At what pressure does the lattice parameter c of Al3InP4 (Pm) reach 6.7967 Å, to within 0.0020 Å? We answer this with calculations using PET-MAD-S 1.6 in UPET. The calculations can be carried out only at the following settings: 0, 0.5, 1 and 1.5 GPa.

The first run, at 1.5 GPa, gives 6.7830 Å. As the current value is too low and pressure usually shortens the lattice parameters, the search moves to 1 GPa. This gives 6.7970 Å. The value is now close enough to 6.7967 Å, and no further runs are needed. To hit 6.7967 Å exactly, interpolation between the runs points to a setting of about 1.011 GPa.